At which pressure does ScInCdO4 (R3m) reach a volume per atom of 13.302 Å³, within 0.040 Å³? We answer this with PBEsol calculations in VASP. The available settings are 0, 2.5, 5, 7.5 and 10 GPa, and runs are limited to these.

We start at 0 GPa and obtain 13.713 Å³. So far the result is too high. Given that pressure lowers the volume per atom, 2.5 GPa is the natural next step, and it gives 13.489 Å³. A straight line through the last two runs reaches the target at about 4.6 GPa. The nearest available setting is 5 GPa, which gives 13.284 Å³. This lies within the tolerance of the target, so the search ends after three runs.

The runs described above are listed below in the order they were made.

```
pressure (GPa)  volume per atom (Å³)
0                             13.713
2.5                           13.489
5                             13.284
```